For AlGaPN (P3m1), what strain along [11-20] under uniaxial stress gives a volume per atom of 15.21 Å³ within 0.01 Å³? Calculations with PBEsol, done in Quantum ESPRESSO, will tell us. The available settings are -3, -2, -1 and 0 %. Any answer therefore has to be one of these values.

The first run, at 0 %, gives 15.42 Å³.

The result so far is too high. Since stretching a crystal usually gives it more volume, the next setting should lie on the side that corrects this, so we ran -2 %, which gave 15.29 Å³.

The last two runs define a straight line, and it meets the target at about -3.2 %. Since -3 % is the nearest setting we can use, we run there and find 15.21 Å³.

That is close enough to the target of 15.21 Å³, and no further runs were needed. In total the search took three runs.

The table below lists every run described above, in the order in which it was made.

```
strain (%)  volume per atom (Å³)
0                          15.42
-2                         15.29
-3                         15.21
```